# Picking one of the crystals that contain aluminium by its elastic constant C33

In this exercise we look among 11 crystals that contain aluminium for one with an elastic constant C33 of 138.37 GPa, within 6.00 GPa. The elastic constant C33 is calculated for one candidate at a time with PBE in the unnamed code.

From earlier calculations we know the formation energy of each candidate, and these values are collected in the table that follows.

| candidate | structure | formation energy (eV/atom) |
|---|---|---|
| Ti2AlCuO6 | R3 | -2.54 |
| Al5GaP6 | P31m | -0.60 |
| LaYAl2O6 | P-3m1 | -3.12 |
| AlInP2 | P3m1 | -0.40 |
| BaAl4Si3 | P4/mmm | -0.11 |
| GaAlAs2 | P-4m2 | -0.42 |
| AlAs | wurtzite | -0.49 |
| MgAlInO4 | R3m | -2.37 |
| Ba4TaNbAl2O12 | I4/mmm | -2.91 |
| Sr4TaNbAl2O12 | I4/mmm | -2.97 |
| ScAlIn2N4 | P-42m | -0.63 |

For crystals that contain aluminium, earlier results suggest that a higher formation energy mostly goes with a lower elastic constant C33. This trend helps us decide which candidate to try next.

As a first candidate we take GaAlAs2, which gives 101.35 GPa.

That falls short of the target, so we move to ScAlIn2N4, which has a lower formation energy of -0.63 eV/atom. The calculation gives 173.65 GPa.

A straight line through the last two results puts the target at a formation energy of about -0.53 eV/atom. Of the candidates left, AlAs is closest, at -0.49 eV/atom. It gives 141.19 GPa.

This matches the target of 138.37 GPa, so the search stops after three runs.